Matching a target Fermi velocity within crystals that contain tin

This brief looks among 13 crystals that contain tin for one with a Fermi velocity of 6.8 ×10⁵ m/s, with a tolerance of 0.3 ×10⁵ m/s. Runs use SCAN in VASP, one candidate at a time. The geometries come from an earlier relaxation with PBEsol. The mean atomic mass is already known for each candidate, as listed below.

| candidate | structure | mean atomic mass (u) |
|---|---|---|
| Ag2AuSn | P4/mmm | 133 |
| ZnSnTe2 | R-3m | 110 |
| AlAg2Sn | P-6m2 | 90 |
| SnC | rock salt | 65 |
| MnSnPN | P3m1 | 55 |
| Ni2PdSn | Heusler | 86 |
| Au2PdSn | Heusler | 155 |
| Ni2AuSn | Heusler | 108 |
| Co2AuSn | P4/mmm | 108 |
| CdAu2Sn | F-43m | 156 |
| AlAu2Sn | P-6m2 | 135 |
| Cu2AuSn | P4/mmm | 111 |
| InAgSn | Imm2 | 114 |

Among crystals that contain tin, a higher mean atomic mass has mostly gone with a higher Fermi velocity in earlier results. This guides which candidate I try next.

The first candidate is CdAu2Sn, and its Fermi velocity comes out as 12.1 ×10⁵ m/s. That is too high, so I turn to a crystal with a lower mean atomic mass: Ni2AuSn, at 108 u. It gives 7.2 ×10⁵ m/s. The result is above the target. Next is AlAg2Sn, whose mean atomic mass is lower at 90 u. It gives 11.6 ×10⁵ m/s. For AlAg2Sn, the value went the wrong way, which shows that the mean atomic mass is only part of the picture. We're above the target, so we pick MnSnPN, whose mean atomic mass of 55 u is lower. That gives 3.7 ×10⁵ m/s. The linear estimate from the last two runs is a mean atomic mass near 69 u. The closest remaining candidate is SnC, at 65 u. It gives 6.7 ×10⁵ m/s. This crystal fits the requirement. Search complete.